Among 12 crystals of space group P2/m, the one with a formation energy of -1.9635 eV/atom is to be found, to within 0.0800 eV/atom. The candidates are calculated one at a time in VASP 6.6.1 with PBEsol.

The mean nearest-neighbour distance of each candidate is known from earlier calculations and is listed in the following table.

| candidate | mean nearest-neighbour distance (Å) |
|---|---|
| NiReS4 | 2.260 |
| WMo3O8 | 1.955 |
| TiSi3O8 | 1.800 |
| Fe3Co3Ni2 | 2.454 |
| Zr3HfSn4S16 | 2.546 |
| HfTiNbRuN4 | 2.149 |
| Au2PdPt | 2.811 |
| NbVSe5 | 2.380 |
| BiSb | 2.972 |
| YSc2AlN4 | 2.211 |
| Y2GaInN4 | 2.290 |
| AgAuPt2 | 2.785 |

Among crystals of space group P2/m, a larger mean nearest-neighbour distance has mostly been found together with a higher formation energy in earlier results. The search is guided by this rule.

1. First, Y2GaInN4 is calculated, and a value of -0.8871 eV/atom is found.
2. A smaller mean nearest-neighbour distance should bring the value down, so WMo3O8 is chosen, with 1.955 Å. Its result is -2.0109 eV/atom.

This result lies within the tolerance, and the search among the crystals is stopped here after two runs.